Which of 13 crystals that contain manganese has a Sommerfeld coefficient of 2.4 mJ/(K²·mol of atoms), within 0.3 mJ/(K²·mol of atoms)? The Sommerfeld coefficient is calculated for one candidate at a time with PBEsol+DMFT in w2dynamics. All structures are those obtained by prior relaxation with r2SCAN. The DMFT results are for the paramagnetic state at 600 K.

The table lists the quasiparticle mass enhancement of each candidate as obtained in earlier calculations.

```
candidate,mass enhancement
MnFe (P4/mmm),1.8
Mn2C (I4/mcm),2.3
MnWB4 (P2_1/m),1.7
Mn2SiGe (P2_1),2.5
VMn2Ga (Heusler),3.3
MnAlRe (I4mm),1.3
Mn2Ga (I4/mmm),1.7
Mn2Al (I4/mcm),1.9
Mn2B (I4/mcm),1.5
MnGa4Ir3 (Im-3m),2.2
MnB2 (R-3m),1.5
VMn3 (Cu3Au type),1.8
Mn5C2 (C2/c),1.6
```

Candidates are selected according to a trend among crystals that contain manganese: earlier results show that a larger quasiparticle mass enhancement mostly goes with a larger Sommerfeld coefficient.

The first calculation, of MnFe, yields 5.8 mJ/(K²·mol of atoms). To lower the result, MnAlRe, with a smaller quasiparticle mass enhancement of 1.3, is calculated next: 2.0 mJ/(K²·mol of atoms). Too low, so the search turns to a larger quasiparticle mass enhancement, choosing Mn2B (1.5), which gives 2.5 mJ/(K²·mol of atoms). This meets the target of 2.4 mJ/(K²·mol of atoms) within the tolerance, so the crystal is the one looked for.